Among 10 crystals that contain nitrogen, we look for one with a maximum zone-centre phonon frequency without LO shift of 577.68 cm⁻¹, to within 7.00 cm⁻¹. Each candidate is calculated in turn with PET-OMat-S, using UPET 0.3.1. The following table lists the mean nearest-neighbour distance for each candidate, taken from earlier calculations.

\begin{tabular}{lrr}
\hline
candidate & structure & mean nearest-neighbour distance (Å) \\
\hline
Ti2Mo2CN & I-4m2 & 2.0224 \\
Al6AsP2N3 & P31m & 2.0460 \\
Ta3Nb4N7 & I4mm & 2.1957 \\
W4N3 & I4/mmm & 2.1408 \\
YScInN3 & Cm & 2.3013 \\
Ga6PN5 & P3m1 & 1.9998 \\
SmTi2AlN & P4/mmm & 2.3482 \\
Hf3SiN4 & Pm-3m & 2.2592 \\
HfW3C2N2 & Pmm2 & 2.1444 \\
MgGeN2 & Ima2 & 1.8939 \\
\hline
\end{tabular}

In earlier results for crystals that contain nitrogen, the mean nearest-neighbour distance and the maximum zone-centre phonon frequency without LO shift mostly move in opposite directions: a larger mean nearest-neighbour distance tends to come with a lower maximum zone-centre phonon frequency without LO shift. This informs which candidate we take. The search begins with W4N3, whose maximum zone-centre phonon frequency without LO shift turns out to be 599.82 cm⁻¹. The result exceeds the target. Next comes Ta3Nb4N7, with a larger mean nearest-neighbour distance of 2.1957 Å, and it gives 577.39 cm⁻¹. That matches the target of 577.68 cm⁻¹, so this crystal is the one sought.